**Finding the biaxial strain in the (11-20) plane that gives AlGa2P2N (P3m1) a chosen mean nearest-neighbour distance**

This section searches for the biaxial strain in the (11-20) plane that gives AlGa2P2N (P3m1) a mean nearest-neighbour distance of 2.119 Å, within 0.001 Å, using PBEsol in VASP 6.6.1. The workflow can run calculations only at -1.5, -1, -0.5 and 0 %.

The search begins with a run at 0 %, which gives 2.134 Å.

The current value is too high. Since stretching a crystal usually moves its atoms apart, the next setting has to lie on the side that corrects this, which is −1 %. It gives 2.120 Å.

This meets the target within the tolerance, and the search is complete after two runs.